We look among 12 crystals that contain titanium for a formation energy of -2.513 eV/atom within 0.100 eV/atom, calculating one candidate after another with MACE-MPA-0 in MACE. Earlier calculations give the volume per atom of each candidate:

| candidate | volume per atom (Å³) |
|---|---|
| TiSi2SnO8 (Pmmm) | 9.870 |
| Zr2TiTaO8 (C2/m) | 12.390 |
| Ti2CuAu (P4mm) | 15.647 |
| HfTi2Pb3O9 (Pmm2) | 13.909 |
| TiO2 (Pbca) | 11.075 |
| TiP (rock salt) | 14.968 |
| Ti3AuC (Pm-3m) | 14.343 |
| TiNi2Ge (Pmmn) | 12.707 |
| Ti2W3SiC6 (P-62m) | 11.733 |
| ZrTiMoSi6 (P2) | 14.655 |
| TiSO (Cmmm) | 14.687 |
| Zr2HfTi2O10 (R-3m) | 10.522 |

Among crystals that contain titanium, a larger volume per atom has mostly gone with a higher formation energy in earlier results, and the choice follows this.

1. For Ti3AuC, tried first, the formation energy comes out at -0.615 eV/atom.
2. Too high. Next is Ti2W3SiC6, whose volume per atom is smaller (11.733 Å³). Result: -0.055 eV/atom.
3. Ti2W3SiC6 moves away from the target, so volume per atom is not the only factor. Continuing. To come down, the search turns to a smaller volume per atom: TiSi2SnO8 (volume per atom 9.870 Å³) yields -2.484 eV/atom.

The result meets -2.513 eV/atom within the tolerance, and this crystal is the one looked for.